Finding the biaxial strain in the (001) plane that gives ZnCu2GeSe4 (I-42m) a target maximum zone-centre phonon frequency without LO shift

The question is at which biaxial strain in the (001) plane the maximum zone-centre phonon frequency without LO shift of ZnCu2GeSe4 (I-42m) reaches 237.0 cm⁻¹, within 0.5 cm⁻¹. I answered it with MACE-MPA-0 calculations in MACE. My runs are limited to -2, -1, 0, +1 and +2 %, with nothing in between.

At 0 % the first calculation gives 242.7 cm⁻¹. That is too high, and one run doesn't tell me which way to go, so I made a second run at +1 %. It gives 239.9 cm⁻¹. A linear estimate from the last two runs gives roughly +2.0 %, so the next run was at +2 %, the closest I can do, with 236.9 cm⁻¹. This is close enough to 237.0 cm⁻¹, so no further runs were needed.